Maximum zone-centre phonon frequency without LO shift across crystals of space group P-3m1: search for a target value

Which of 8 crystals of space group P-3m1 has a maximum zone-centre phonon frequency without LO shift of 568 cm⁻¹, within 10 cm⁻¹? The maximum zone-centre phonon frequency without LO shift is calculated with PBEsol in the unnamed code, one candidate at a time. From earlier calculations, each candidate has a known bulk modulus:

| candidate | bulk modulus (GPa) |
|---|---|
| Ti3MoSi2 | 174.50 |
| Ti3Cu2Mo | 158.41 |
| Ti3Al2Mo | 146.67 |
| Zr3CN2 | 256.60 |
| Sc2ZrN3 | 230.56 |
| Ti3MoGe2 | 166.49 |
| Ti3CN2 | 289.07 |
| Sc2HfN3 | 233.36 |

Earlier results for crystals of space group P-3m1 show that those with a higher bulk modulus mostly have a higher maximum zone-centre phonon frequency without LO shift. This guides the choice.

With Ti3MoSi2 as the starting point, the result is 393 cm⁻¹.

Too low. Turning to a higher bulk modulus, the next candidate is Sc2HfN3 (233.36 GPa), which gives 562 cm⁻¹.

That matches the target of 568 cm⁻¹, so this is the crystal the search was looking for. Total: two runs.